Finding the share of Pd replaced by Ni at which CuPd2Sn (Pmmm) reaches a target bulk modulus

We want a bulk modulus of 128 GPa for CuPd2Sn (Pmmm), within 1 GPa. The setting to change is the share of Pd replaced by Ni. All runs are MACE-MPA-0 calculations in MACE. The choice is limited to 25, 62.5, 87.5 and 100 %. A run at a setting in between is not possible.

The first setting is 100 %. It gives 144 GPa.

The first run already sat at an end of the range and came out too high. So the search can only move in one direction. We try 62.5 % next. It gives 138 GPa.

The last step went the right way, but not far enough. So we go on to 25 %. It gives 128 GPa.

That is within the tolerance, so the search stops here.